**Search of crystals of four elements for a crystal of given bulk modulus**

This brief looks among 14 crystals of four elements for one with a bulk modulus of 95.21 GPa, with a tolerance of 7.00 GPa. Runs use MACE-MPA-0+D3(BJ) in MACE, one candidate at a time.

Known formation energies from earlier calculations, one per candidate:

```
candidate	structure	formation energy (eV/atom)
ZnCd4TeSe4	R3m	-0.5224
Cd3HgBr3Cl5	Cm	-1.1057
Ca6Si2SO	C2/m	-1.2868
In7As2P3N2	Cm	-0.0607
Ca2ScNbO6	Pmm2	-3.1892
GaCu2BS4	I-4	-0.5451
AlGa2InO6	R3	-2.2742
HfSi2GeO8	P-1	-2.7838
BiSb3Te4Se2	Pm	-0.2411
LaYTa2O8	C2	-3.4694
Bi4Te4SeS	C2/m	-0.3400
K2LaScTe4	C2/m	-1.3564
KNaTa2O6	R3	-2.8163
Sc4ZnCdO8	F-43m	-3.0720
```

Guide for the choice: in earlier results for crystals of four elements, crystals with a higher formation energy have mostly had a lower bulk modulus.

The search begins with AlGa2InO6, with a bulk modulus of 196.93 GPa. The result is above the target. Next is GaCu2BS4, whose formation energy is higher at −0.5451 eV/atom. It gives 99.15 GPa. The result is close enough to 95.21 GPa. I take this crystal as the answer.